I search 9 crystals of space group C2/m for a maximum zone-centre phonon frequency without LO shift of 272 cm⁻¹, within 10 cm⁻¹. Each candidate gets its own PET-OMat-S calculation in UPET 0.3.1.

The table below lists the volume per atom of each candidate from earlier calculations.

```
candidate   volume per atom (Å³)
HfPt2SnS8                  22.19
W3MoSi6Ge2                 14.07
W2MoSi4Ge2                 14.20
HfAg2PbS4                  23.34
NiCu6                      11.60
In2Ag3Bi2                  24.80
Ta2NbWO8                   12.34
Sn7TeSe6                   28.47
TiAl6W                     15.41
```

For crystals of space group C2/m, earlier results show the maximum zone-centre phonon frequency without LO shift mostly falling as the volume per atom rises. I use this to pick the next candidate.

In2Ag3Bi2 goes first, at 140 cm⁻¹.

That is too low, so I take a crystal with a smaller volume per atom next: HfPt2SnS8, whose volume per atom is 22.19 Å³. It gives 333 cm⁻¹.

A linear estimate places the target at a volume per atom near 23.01 Å³. Among the remaining crystals, HfAg2PbS4 with 23.34 Å³ is closest. It gives 294 cm⁻¹.

After three runs, the search ends without a match. The results so far and the rule behind the search point to a crystal with a volume per atom between 23.34 Å³ and 24.80 Å³, but none of the untried candidates lies in that range. The closest value comes from HfAg2PbS4, at 294 cm⁻¹.